Which of 12 crystals that contain fluorine has a mean nearest-neighbour distance of 2.6351 Å, within 0.0300 Å? We calculate the mean nearest-neighbour distance one candidate at a time with vdW-DF in SIESTA. The table below lists the mean atomic mass of each candidate, which is already known.

| candidate | mean atomic mass (u) |
|---|---|
| CaLiAlF6 (P-31m) | 21 |
| Li3Ag2F5 (Immm) | 33 |
| NaLi2Ag2F5 (Imm2) | 35 |
| Na2LiAg2F5 (Imm2) | 36 |
| CaLiAlF6 (P-31c) | 21 |
| CaF2 (P4/mmm) | 26 |
| BaF2 (Pnma) | 58 |
| Cs2PtF6 (Fm-3m) | 64 |
| BaF2 (fluorite) | 58 |
| Na3Ag2F5 (Immm) | 38 |
| CaLiAlF6 (P312) | 21 |
| PbF2 (fluorite) | 82 |

Among crystals that contain fluorine, a higher mean atomic mass has mostly gone with a larger mean nearest-neighbour distance in earlier results, and the search uses this as a guide. We start with NaLi2Ag2F5, which gives 2.2443 Å. Below target, so we choose a higher mean atomic mass. Cs2PtF6 (64 u) gives 2.2668 Å. Since the result falls short, the next pick has a higher mean atomic mass: PbF2 at 82 u, yielding 2.6335 Å. Here the search ends, since this is the crystal that was looked for.